Locating a prescribed elastic constant C44 within crystals with the cubic perovskite structure

Among 10 crystals with the cubic perovskite structure, one with an elastic constant C44 of 81 GPa, within 3 GPa, is wanted. Calculations with PBEsol in VASP 6.6.1 treat one candidate at a time.

Earlier calculations give the formation energy of every candidate. These values are collected in the following table.

<table>
<tr><th>candidate</th><th>formation energy (eV/atom)</th></tr>
<tr><td>RbSnI3</td><td>−1.04</td></tr>
<tr><td>SrHfO3</td><td>−3.47</td></tr>
<tr><td>MgAgF3</td><td>−2.46</td></tr>
<tr><td>LuCuO3</td><td>−1.80</td></tr>
<tr><td>SrHfSe3</td><td>−1.42</td></tr>
<tr><td>KMnF3</td><td>−2.52</td></tr>
<tr><td>NaMgF3</td><td>−3.22</td></tr>
<tr><td>BaWO3</td><td>−2.51</td></tr>
<tr><td>MgTiO3</td><td>−2.63</td></tr>
<tr><td>LiCdF3</td><td>−2.10</td></tr>
</table>

Among crystals with the cubic perovskite structure, a higher formation energy has in earlier results mostly gone together with a lower elastic constant C44. The search draws on this tendency. A first calculation for BaWO3 gives an elastic constant C44 of 77 GPa. The result falls short of the target. We therefore turn to MgTiO3, whose formation energy of −2.63 eV/atom is lower. Its value is 73 GPa. For MgTiO3, the value moved the wrong way. So the formation energy does not decide the matter alone. The search proceeds. The next candidate, NaMgF3, has a lower formation energy of −3.22 eV/atom, since the last result was too low. It gives 37 GPa. Contrary to the rule of thumb, NaMgF3 takes the result further from the target. Other factors besides the formation energy must play a part. We go on. The next candidate, SrHfO3, has a lower formation energy of −3.47 eV/atom, since the last result was too low. It gives 82 GPa. SrHfO3 meets the target of 81 GPa with 82 GPa, after four runs.